Choosing from crystals of space group R-3m by band gap

The target is a band gap of 4.422 eV, within 0.200 eV, among 8 crystals of space group R-3m. Each candidate's band gap is calculated in turn with PBE+D3 in Quantum ESPRESSO.

The mean nearest-neighbour distance for each candidate, from earlier calculations:

```
candidate  mean nearest-neighbour distance (Å)
Sb                                        2.94
Sb2Te3                                    3.05
Bi2Te3                                    3.12
Ag                                        2.88
MgZnO2                                    2.12
CdCl2                                     2.66
MgCl2                                     2.51
K2CaC2O6                                  1.67
```

For crystals of space group R-3m, earlier results show a smaller band gap mostly in those with a larger mean nearest-neighbour distance. The search follows this.

The search begins with Sb2Te3, whose band gap is 0.000 eV. Since the value is too low, the next choice is MgZnO2, whose mean nearest-neighbour distance is smaller at 2.12 Å. The result is 2.597 eV. Below the target. K2CaC2O6 has a smaller mean nearest-neighbour distance, 1.67 Å, and gives 4.485 eV. This is the crystal in question. The search is finished after three runs.